The task was to determine the share of Sb replaced by Bi that brings the lattice parameter a of GaSb (zinc blende) to 6.24 Å within 0.01 Å. I used r2SCAN in the unnamed code for this. Please keep in mind that the runs are restricted to 0, 25, 50, 75 and 100 %.

A first run at 0 % gave a value of 6.13 Å. 50 % was tried next, because the first run, made at the end of the range of settings, gave a value that was too low and left candidates on one side only. It gave 6.24 Å. As this is within the tolerance, no further runs were needed. The search took two runs in total.